This search looked for a crystal among 14 crystals that contain carbon with a quasiparticle mass enhancement of 1.085, within 0.010. The quasiparticle mass enhancement was computed one candidate at a time, with PBEsol+DMFT in w2dynamics. All crystals had first been relaxed with r2SCAN, and these structures were then used for the calculations. The DMFT results are for the paramagnetic state at 600 K.

The following table gives the maximum lasting d-shell moment of the candidates, which had been calculated earlier.

\begin{tabular}{lrr}
\hline
candidate & structure & max. lasting moment of a d shell (μB) \\
\hline
TiW2CN2 & Cm & 0.000 \\
Mo3PC2 & R32 & 0.078 \\
V2GeC & C2/m & 0.218 \\
VWBC & Amm2 & 0.151 \\
MoSi3C4 & P3m1 & 0.150 \\
Ta5NbC3 & P31m & 0.023 \\
ZrNbC2 & R-3m & 0.053 \\
V2SnC & P6\_3/mmc & 0.219 \\
Ti4CN2 & I-4m2 & 0.183 \\
Zr3NbC4 & Cmmm & 0.000 \\
Hf2TiC3 & I4/mmm & 0.042 \\
TiTaCN & R3m & 0.062 \\
TaNbC2 & P-6m2 & 0.051 \\
Mn2C & I4/mcm & 1.033 \\
\hline
\end{tabular}

For crystals that contain carbon, earlier results had shown that a larger maximum lasting d-shell moment mostly went with a larger quasiparticle mass enhancement. The next candidate was chosen with this in mind.

1. For the first candidate, VWBC, the quasiparticle mass enhancement was 1.143.
2. Since the result was above the target, I moved to a smaller maximum lasting d-shell moment and took TiTaCN (0.062 μB). This gave 1.079.

This matched the target of 1.085, and the search was stopped.